## Finding the share of S replaced by Te that gives PbS (rock salt) a desired mean nearest-neighbour distance

For PbS (rock salt), we searched for the share of S replaced by Te that brings the mean nearest-neighbour distance to 2.9514 Å, allowing a deviation of 0.0100 Å, using PBEsol as implemented in VASP 6.6.1. Runs are available at 0, 25, 50, 75 and 100 % and at no other settings.

Beginning at 25 %, we find 3.0344 Å. This is too high, and a single run does not tell us which way to go, so we made a second run at 75 %. It gives 3.1675 Å. We had moved the wrong way, so the next run was placed at 0 %, on the other side. The result is 2.9509 Å. This is close enough to 2.9514 Å to satisfy the tolerance, and the search stops at this point. If we interpolate between the calculated points, a value of exactly 2.9514 Å corresponds to about 0.1 %.